The aim was to find, among 11 crystals of space group I-42m that contain tellurium, a crystal whose longitudinal speed of sound is 3.492 km/s to within 0.030 km/s. Each candidate was calculated separately using MACE-MPA-0 in MACE 0.3.16. The mean atomic mass of each candidate is already known and is listed below.

```
candidate   mean atomic mass (u)
Ga4GeSb2Te                 90.33
Al4GeSb2Te                 68.96
Cu3PTe4                    91.50
Cu3BiTe4                  113.75
Mg2ZnHgTe4                103.12
Mg2AlCuTe4                 81.19
LiMn2InTe4                 92.75
Zn2GaAgTe4                102.34
Mg2GaCuTe4                 86.53
Zn2AlCuTe4                 91.46
Zn2AlAgTe4                 97.00
```

Earlier results for crystals of space group I-42m that contain tellurium show that those with a higher mean atomic mass mostly have a lower longitudinal speed of sound, and this is used to guide the choice of candidates.

The calculation for Zn2GaAgTe4, the first candidate, gives 3.385 km/s.

Too low, so Zn2AlAgTe4 was next, as its mean atomic mass of 97.00 u is lower. The result was 3.489 km/s.

This crystal is therefore the one that was sought.